## A target formation energy among crystals that contain tantalum

Which of these 12 crystals that contain tantalum has a formation energy of -2.91 eV/atom, within 0.04 eV/atom? We find out by calculating one candidate after another with PBEsol in GPAW. From earlier calculations, the mean nearest-neighbour distance of each candidate is already known:

| candidate | mean nearest-neighbour distance (Å) |
|---|---|
| Ta2PtW (P4/mmm) | 2.779 |
| TaNb2P3 (Fdd2) | 2.515 |
| Ta3Nb3P4C2 (P-3m1) | 2.382 |
| NaTaN2 (R-3m) | 2.200 |
| TaRh6Mo (P-6m2) | 2.689 |
| TaWTe3Se (Pm) | 2.693 |
| CsTaCl3 (P6_3/mmc) | 2.725 |
| Cs4NaTa2AgS8 (F222) | 2.639 |
| TaNb2Al9 (Immm) | 2.705 |
| TaNbBi2 (Imm2) | 2.849 |
| TiTaO4 (Cmmm) | 1.999 |
| TaNb3Sb2As2 (Cm) | 2.648 |

In earlier results for crystals that contain tantalum, mean nearest-neighbour distance and formation energy mostly rise together: a larger mean nearest-neighbour distance, a higher formation energy. That tells us where to look.

Starting with CsTaCl3, we get a formation energy of -1.33 eV/atom. Too high, so we go to a smaller mean nearest-neighbour distance: Ta3Nb3P4C2 (2.382 Å), which gives -0.54 eV/atom. The result for Ta3Nb3P4C2 moved away from the target, against the rule of thumb. So the mean nearest-neighbour distance is not all that counts. The search goes on. Since that is too high, we pick a crystal with a smaller mean nearest-neighbour distance, namely TiTaO4 at 1.999 Å. It gives -2.91 eV/atom. This crystal meets the condition, and the search ends here.